The aim is to establish, by PBE calculations in VASP, the biaxial strain in the (001) plane at which the volume per atom of Zr2HfVN4 (P4mm) equals 11.770 Å³ to within 0.030 Å³. The settings that can be calculated are -1, 0, +1 and +2 %. Values in between cannot be run.

Starting at 0 %, the value obtained is 11.421 Å³. The result stands too low, and stretching a crystal usually gives it more volume. On that basis +1 % is chosen next and gives 11.604 Å³.

A straight line through the last two runs suggests +1.9 %. The nearest setting that can be used is +2 %, giving 11.789 Å³. The result is within tolerance of the target of 11.770 Å³, and the search closes here.